**Biaxial strain in the (001) plane and the density of Ta2Nb2Mo2C3 (C2/m)**

We seek the biaxial strain in the (001) plane for which the calculated density of Ta2Nb2Mo2C3 (C2/m) equals 11.35 g/cm³ within 0.05 g/cm³. All runs use PBEsol in GPAW. Runs can be carried out at -3, -1.5, 0, +1.5 and +3 %, and at no other setting.

A first calculation at 0 % gives 10.84 g/cm³. The current value is too low, and stretching a crystal usually lowers its density. Accordingly, -1.5 % is chosen next. It gives 11.08 g/cm³. A straight line through the last two points puts the target near -3.2 %. We run at -3 %, the nearest available setting, and obtain 11.32 g/cm³. This meets the target of 11.35 g/cm³ within the tolerance. The search is complete.